At what biaxial strain in the (001) plane does the minimum direct gap of V2ZnO6 (C2) reach 2.654 eV, within 0.005 eV? Calculations with PBE in Quantum ESPRESSO answer this question. Before these calculations, the structures were relaxed with PBEsol. Runs are possible at 0, +0.75, +1.5 and +2.25 % and at no other setting.

The search starts at +1.5 %, where the value is 2.593 eV. With the value below the target, a probe at +2.25 % follows. It returns 2.566 eV. The last two runs define a straight line. It meets the target at roughly -0.19 %, so the next run is at 0 %. The value is 2.657 eV. The result falls within the tolerance around the target. The search is complete after three runs.

The table below lists all runs described above in the order in which they were made.

```
strain (%)  minimum direct gap (eV)
1.5                           2.593
2.25                          2.566
0                             2.657
```